At which pressure does the lattice parameter c of In4SiO8 (C2/m) reach 10.014 Å, within 0.006 Å? This is determined here through r2SCAN calculations in VASP 6.6.1. The runs were restricted to 0, 1.5, 3 and 4.5 GPa, and no other settings can be evaluated.

The search begins at 0 GPa, which gives 10.095 Å.

At this stage the result is too high. It is known that pressure usually shortens the lattice parameters. The search therefore moves to 1.5 GPa, where the value is 10.054 Å.

A linear estimate from the last two results places the target near 3.0 GPa. At 3 GPa, the closest setting available, the value is 10.012 Å.

The value is sufficiently close to the target of 10.014 Å, and the search is complete after three runs.